**Finding a crystal with a set shear modulus among crystals of space group Cmmm that contain sulfur**

Which of 11 crystals of space group Cmmm that contain sulfur had a shear modulus of 33.8 GPa, within 0.6 GPa? We calculated one candidate after another with PET-OMAD-S in UPET 0.3.1. The table below lists the formation energy of each candidate from earlier calculations.

| candidate | formation energy (eV/atom) |
|---|---|
| Mg2Cd2SeS3 | -0.9537 |
| NaBiS2 | -0.7706 |
| Mg4TeSeS2 | -1.1893 |
| HfWS4 | -0.9055 |
| TiMoS4 | -0.8893 |
| Cd4TeSeS2 | -0.3971 |
| Sn4TeSeS2 | -0.3714 |
| Ge3SnS4 | -0.3104 |
| Pb3SeS2 | -0.5351 |
| Mg2SnPbS4 | -0.8725 |
| Cd2SnPbS4 | -0.4871 |

We relied on a trend seen earlier for crystals of space group Cmmm that contain sulfur, where those with a higher formation energy mostly had a lower shear modulus. For the first candidate, Cd2SnPbS4, the shear modulus came out as 25.6 GPa. To bring the value up, we picked Mg2SnPbS4, with a lower formation energy of -0.8725 eV/atom, and obtained 28.3 GPa. The result was below the target, so Mg2Cd2SeS3 came next, at a lower formation energy of -0.9537 eV/atom. It gave 40.2 GPa. The linear estimate pointed to a formation energy of about -0.9100 eV/atom. Among the remaining candidates, HfWS4 was nearest with -0.9055 eV/atom, and it gave 33.8 GPa. That matched the target of 33.8 GPa, so the search stopped after four runs.